Search among films that contain indium for a target surface energy

Among 13 films that contain indium, a crystal with a surface energy of 1.585 J/m², within 0.050 J/m², is sought. Calculations with PBEsol in Quantum ESPRESSO are carried out for one candidate after another. For each candidate, the mean nearest-neighbour distance had already been calculated. These values are collected in the table below.

| candidate | crystal structure | film | mean nearest-neighbour distance (Å) |
|---|---|---|---|
| Ga3InN4(010) | Cm | 8.2 Å | 1.9268 |
| GaIn2AsP2(11-20) | P3m1 | 8.2 Å | 2.4548 |
| In2NiCu2Au(11-20) | P3m1 | 6.6 Å | 2.6258 |
| InAg(11-20) | WC type | 7.9 Å | 2.8041 |
| AlIn4N5(110) | C2/m | 6.1 Å | 2.0664 |
| Ga3In2P5(11-20) | R3m | 7.9 Å | 2.3881 |
| ScInCu2(110) | Heusler | 11.2 Å | 2.7100 |
| InSb(110) | zinc blende | 13.8 Å | 2.8113 |
| In2CuAu(10-10) | P-3m1 | 3.6 Å | 2.6052 |
| In2O3(100) | Pbcn | 4.0 Å | 2.0956 |
| InPd(110) | CsCl type | 13.8 Å | 2.7620 |
| InCuTe2(110) | I-42d | 8.7 Å | 2.5844 |
| InN(110) | rock salt | 9.8 Å | 2.2463 |

Among films that contain indium, a larger mean nearest-neighbour distance has mostly been found together with a lower surface energy in earlier results, and the selection was guided accordingly. In2CuAu(10-10) is calculated first. A surface energy of 0.811 J/m² is obtained. A crystal with a smaller mean nearest-neighbour distance is required, as the last value is too low. In2O3(100), whose mean nearest-neighbour distance is 2.0956 Å, yields 1.217 J/m². Since the value is too low, a candidate with a smaller mean nearest-neighbour distance is chosen. Ga3InN4(010) (1.9268 Å) gives 1.618 J/m². The target of 1.585 J/m² is matched within the tolerance by this crystal, and the search was closed after three runs.